Question: which of 12 films that contain arsenic has an ionisation energy of 4.87 eV, within 0.05 eV? Method: PBE in CP2K 2026.2, one candidate per run. All calculations start from structures that had been relaxed with PBEsol. Below is the band gap for every candidate. These values were calculated earlier.

| candidate | crystal structure | film | band gap (eV) |
|---|---|---|---|
| GaIn4As4P(010) | Imm2 | 6.3 Å | 0.178 |
| Al4GaAs5(100) | Imm2 | 4.0 Å | 1.893 |
| Al2In3SbAs4(010) | Cm | 6.4 Å | 0.311 |
| Mg2AsI(11-20) | P3m1 | 8.2 Å | 1.240 |
| Al5Sb4As(11-20) | R3m | 4.3 Å | 1.509 |
| AlIn2SbAs2(11-20) | P3m1 | 6.5 Å | 0.409 |
| CdAs2O6(11-20) | P-31m | 4.9 Å | 2.317 |
| Zr4As4C(100) | I4/mmm | 4.6 Å | 0.550 |
| Al3Ga2Sb2As3(11-20) | R3m | 8.3 Å | 0.842 |
| Ca4SbAsO(100) | I4mm | 4.6 Å | 1.161 |
| In3AsP2(11-20) | P3m1 | 4.2 Å | 1.728 |
| Ga5SbAs4(100) | Imm2 | 6.1 Å | 0.183 |

Earlier data on films that contain arsenic link the band gap to the ionisation energy. A larger band gap there mostly means a higher ionisation energy. This directs the search.

The first run is for Al4GaAs5(100). Its ionisation energy is 5.63 eV.

Too high. Al5Sb4As(11-20) is chosen next for its smaller band gap of 1.509 eV. The result is 5.28 eV.

A linear estimate from the last two results gives a band gap of about 1.059 eV. The closest remaining candidate is Ca4SbAsO(100), at 1.161 eV. The result is 2.71 eV.

Linear estimate from the last two results: band gap of about 1.453 eV. Nearest remaining candidate: Mg2AsI(11-20), at 1.240 eV. Result: 4.88 eV.

The crystal meets the target. No further candidates are needed.